The question addressed here is at which pressure the band gap of WMoS4 (P-6m2) reaches 0.728 eV, within 0.006 eV, and calculations with VASP 6.6.1 at the LDA level are used to answer it. In practice this question can only be addressed at 0, 0.5, 1 and 1.5 GPa, since these are the only settings at which runs are possible.

The opening run is made at 1 GPa and returns 0.685 eV. The result falls short of the target, but one run alone does not reveal which way to move, so a further calculation at 1.5 GPa follows and gives 0.649 eV. The last two results, joined by a straight line, point to a setting of about 0.40 GPa. The nearest one, 0.5 GPa, gives 0.725 eV. As this result falls within the tolerance around the target of 0.728 eV, the search stopped at this point.